### Choice of pressure for a set mean nearest-neighbour distance of AlCo (CsCl type)

This entry seeks the pressure at which AlCo (CsCl type) has a mean nearest-neighbour distance of 2.41 Å. A deviation of 0.01 Å is accepted. The runs use r2SCAN in GPAW. Only the settings 0, 3, 6 and 12 GPa are available for runs.

Run one is at 0 GPa. It gives 2.45 Å. It is known that pressure usually brings the atoms closer together. The value reached so far is too high. The next run therefore uses 6 GPa. Its result is 2.43 Å.

A straight line through the last two runs reaches the target at about 12.0 GPa. The nearest available setting is 12 GPa. It gives 2.41 Å. The tolerance is met. The search is complete after three runs.